The minimum direct gap of HfTi2GeO8 (P2) is to be brought to 3.096 eV, within 0.020 eV, by choosing the biaxial strain in the (001) plane. The calculations use VASP 6.6.1 with r2SCAN. Calculations can be done at -1.2, 0, +1.2 and +2.4 % and at no other setting.

Starting at 0 %, the result is 3.200 eV.

This is too high, and one run does not show which way to go, so a second run is made at +2.4 %. It gives 3.001 eV.

A straight line through the two latest results crosses the target near +1.3 %. The closest available setting is +1.2 %, and it yields 3.095 eV.

With this value the target of 3.096 eV is met, and no further run is needed.